Among 9 crystals that contain rubidium, we look for one whose effective hole mass equals 0.7 mₑ to within 0.1 mₑ. The effective hole mass is calculated with LDA in CP2K 2026.2, one candidate after another.

The following table summarises the minimum direct gap for all candidates, as obtained in earlier calculations.

```
candidate                   minimum direct gap (eV)
RbKAl2Br8 (Cmmm)                              2.275
RbKSn2O3 (R-3m)                               0.817
RbCaBr3 (cubic perovskite)                    4.221
RbKIBr (R3m)                                  3.743
RbTe (Pbam)                                   0.922
Rb2GaInSe4 (I-42m)                            1.860
RbBiS2 (R-3m)                                 1.551
RbSnAs (P6_3mc)                               0.436
Rb2CdCl2F2 (P4/mmm)                           3.822
```

For crystals that contain rubidium, earlier results suggest that the minimum direct gap and the effective hole mass tend to rise together: a larger minimum direct gap mostly comes with a larger effective hole mass. This helps us choose among the candidates. The search opens with RbTe, whose calculated effective hole mass is 0.5 mₑ. To raise the result, a candidate with a larger minimum direct gap is selected: RbBiS2 (1.551 eV), giving 0.7 mₑ. This crystal thus meets the target of 0.7 mₑ within the tolerance, and the search is complete after two runs.